On finding a specified band gap among crystals that contain magnesium

This section searches 8 crystals that contain magnesium for a band gap of 2.539 eV within 0.200 eV, calculating one candidate at a time with LDA in Quantum ESPRESSO 7.5.

Values of the formation energy are available for every candidate from prior calculations. They are given in the table.

\begin{tabular}{lr}
\hline
candidate & formation energy (eV/atom) \\
\hline
MgZnO2 (R-3m) & -2.3324 \\
MgO (rock salt) & -3.0806 \\
Mg2Pb (antifluorite) & -0.1326 \\
Mg4AsBrCl4 (Amm2) & -1.5481 \\
CaMgF4 (P4/mmm) & -3.8958 \\
YMg2 (P6\_3/mmc) & 0.0296 \\
MgS (rock salt) & -1.5989 \\
MgHgO2 (R-3m) & -1.8288 \\
\hline
\end{tabular}

The selection relies on a trend found earlier for crystals that contain magnesium: a higher formation energy mostly accompanies a smaller band gap. CaMgF4 is calculated first and gives 6.326 eV. This is too high, so a crystal with a higher formation energy is taken next: MgS, with a formation energy of -1.5989 eV/atom. It gives 2.649 eV. The crystal thus meets the target of 2.539 eV, and no further candidate is examined.